Screening crystals that contain gallium by effective electron mass

Among 12 crystals that contain gallium, we look for one with an effective electron mass of 0.349 mₑ, to within 0.020 mₑ. Candidates are calculated one after another with PBE in CP2K 2026.2.

The band gap of every candidate is already known from earlier calculations. The table lists these values.

\begin{tabular}{lrr}
\hline
candidate & structure & band gap (eV) \\
\hline
Al3Ga3As4P2 & Pmn2\_1 & 1.289 \\
Al2GaSbAs2 & Cm & 0.666 \\
ScGa2InO6 & P-3m1 & 1.828 \\
Ba3GaPO7 & P6\_3mc & 3.160 \\
LuGaAg2O4 & P-1 & 1.035 \\
Ga4As3P & P3m1 & 0.308 \\
Li2GaInO4 & P2/m & 2.564 \\
YGa2InN4 & P-42m & 0.790 \\
Sr3GaPO7 & P6\_3mc & 2.950 \\
YSc4Ga2InN8 & C222 & 1.170 \\
YGa2InO6 & P-3m1 & 1.623 \\
Ga6Se7 & P2\_1/m & 0.631 \\
\hline
\end{tabular}

Earlier results hold a useful trend for crystals that contain gallium. Their effective electron masses mostly rise with their band gaps, so a larger band gap points to a larger effective electron mass, and this guides the choice.

The calculation for Al3Ga3As4P2, the first candidate, gives 0.088 mₑ. The result is too low. With a larger band gap of 2.950 eV, Sr3GaPO7 is next and gives 0.444 mₑ. Joining the last two results by a straight line gives a band gap of about 2.507 eV. Among those left, Li2GaInO4, at 2.564 eV, is nearest. Its result is 0.340 mₑ. Its value matches the target of 0.349 mₑ within the tolerance, so this is the crystal we were looking for.